Suppose we need a maximum zone-centre phonon frequency without LO shift of 158.70 cm⁻¹, within 20.00 cm⁻¹, and have 11 crystals of space group P4/mmm to choose from. Using PBEsol in VASP, we calculate the maximum zone-centre phonon frequency without LO shift of one candidate after another.

Each candidate's volume per atom is known from earlier calculations and is shown below.

| candidate | volume per atom (Å³) |
|---|---|
| HfGeO4 | 9.94 |
| CdZnS2 | 17.98 |
| AgAu | 16.74 |
| TaRhW2 | 15.74 |
| ZrHfC2 | 12.47 |
| SrZrTeO2 | 20.85 |
| Al2NiRu | 12.53 |
| Ti2CoCu | 13.30 |
| TiGa | 15.08 |
| Y3Zn2Cu | 21.20 |
| Ta2VMo3 | 15.60 |

Earlier results for crystals of space group P4/mmm show that those with a larger volume per atom mostly have a lower maximum zone-centre phonon frequency without LO shift. We use this to guide the choice.

1. We start with Al2NiRu. Its maximum zone-centre phonon frequency without LO shift comes out as 386.23 cm⁻¹.
2. The result is above the target, so we move to a larger volume per atom. The crystal CdZnS2, at 17.98 Å³, gives 288.40 cm⁻¹.
3. This lies above the target. A crystal with a larger volume per atom comes next, namely SrZrTeO2 (20.85 Å³), and the result is 327.08 cm⁻¹.
4. Against the rule of thumb, SrZrTeO2 took us away from the target. The volume per atom alone does not decide the result, so the search goes on. Since the value is too high, the next candidate has a larger volume per atom: Y3Zn2Cu with 21.20 Å³, giving 155.76 cm⁻¹.

That is close enough to the target of 158.70 cm⁻¹, so this crystal is the answer.